The task is to find, among 12 crystals that contain aluminium, one whose shear modulus is 21.9 GPa to within 3.0 GPa. Each candidate is calculated in turn with PET-OMAD-S in UPET. Earlier calculations give the formation energy of each candidate, listed in the table below.

```
candidate,formation energy (eV/atom)
Al2In2Sb3As (Pm),-0.11
AlGa4P5 (R3m),-0.44
YScAl2N4 (R-3m),-1.51
Hf5Al2C3 (R-3m),-0.79
AlGaIn2As4 (P3m1),-0.26
Al3Ga2InAs4P2 (P1),-0.37
TiNb2Al9 (C2/m),-0.41
TiAl (P-3m1),-0.15
Al2Cu (antifluorite),-0.18
Ta2Al5Cu (P4/mmm),-0.22
TiAlAg2 (P4mm),-0.17
Al3CuPt (P3m1),-0.59
```

Earlier calculations on crystals that contain aluminium show that the shear modulus mostly decreases as the formation energy increases. This rule, which we apply only to crystals that contain aluminium, guides the choice.

The first candidate is Ta2Al5Cu, and its shear modulus comes out as 79.0 GPa. We are above the target, so we move to Al2In2Sb3As, with a higher formation energy of -0.11 eV/atom. Its result is 22.1 GPa. This is the crystal we were looking for, so the search ends after two runs.